The aim is to find, among 11 crystals with the wurtzite structure, one with a band gap of 1.908 eV, give or take 0.200 eV. Candidates are calculated one by one with G0W0@PBEsol in VASP 6.6.1. Before these calculations, the crystal structures were relaxed with PBEsol. Already known for all candidates is the mean atomic mass, listed below.

```
candidate  mean atomic mass (u)
ZnS                       48.72
SiC                       20.05
ZnTe                      96.49
CdS                       72.23
MgO                       20.15
AlN                       20.49
GaP                       50.35
InP                       72.90
BP                        20.89
GaN                       41.87
BN                        12.41
```

Among crystals with the wurtzite structure, a higher mean atomic mass has mostly gone with a smaller band gap in earlier results. That is used here to pick candidates. The search opens with BN, and the result is 6.719 eV. The result is above the target. Moving to a higher mean atomic mass, we try InP (72.90 u), which gives 1.208 eV. Using a linear estimate, a mean atomic mass of about 65.22 u should hit the target. The best match left is CdS, with 72.23 u, and its result is 1.984 eV. This crystal meets the target, so the search is done.